## The share of S replaced by Te at which Zr2Hf2Se3S5 (single layer) attains a prescribed lattice parameter b

At which share of S replaced by Te does Zr2Hf2Se3S5 (single layer) reach a lattice parameter b of 13.257 Å, within 0.030 Å? This is answered with PBE calculations in VASP. Only the settings 0, 20, 60, 80 and 100 % are available for calculation.

The first run, at 20 %, gives 12.985 Å.

The result is below the target. A second run at 0 % is needed to find the direction. It gives 12.838 Å.

A straight line through the last two runs reaches the target at about 57 %. The nearest available setting is 60 %, which gives 13.271 Å.

The deviation from 13.257 Å is within the tolerance. In total, the search took three runs.

The following table gives every run described above, in the order of execution.

```
share replaced (%),b (Å)
20,12.985
0,12.838
60,13.271
```